The question considered here is which pressure gives HfN (rock salt) a Fermi velocity of 11.05 ×10⁵ m/s, to within 0.01 ×10⁵ m/s. It is answered with PBEsol calculations carried out in the unnamed code. The set of settings at which calculations were possible is limited to 0, 1.5, 3 and 4.5 GPa.

The first calculation, at 0 GPa, gives 10.95 ×10⁵ m/s. A value that is too low at an extreme setting leaves only one direction open. Accordingly, 1.5 GPa was examined next, and it gave 11.00 ×10⁵ m/s. A straight line through the last two results reaches the target at about 3.0 GPa. The nearest available setting is 3 GPa, which gives 11.05 ×10⁵ m/s. The result is therefore within the tolerance, and the search concludes.